# Share of N replaced by C required for a target volume per atom in NbN (WC type)

This entry documents a search for the share of N replaced by C at which NbN (WC type) attains a volume per atom of 10.75 Å³ (tolerance 0.04 Å³), using OFR2 in VASP 6.6.1. Calculations are available only at the following settings: 0, 25, 50, 75 and 100 %.

A first calculation at 25 % gives 10.90 Å³. The result lies above the target. To establish the direction, a second calculation is performed at 75 %, which yields 11.29 Å³. A linear estimate from the last two results places the target near 6 %. The closest setting, 0 %, gives 10.76 Å³. The search therefore ends, having required three runs in total.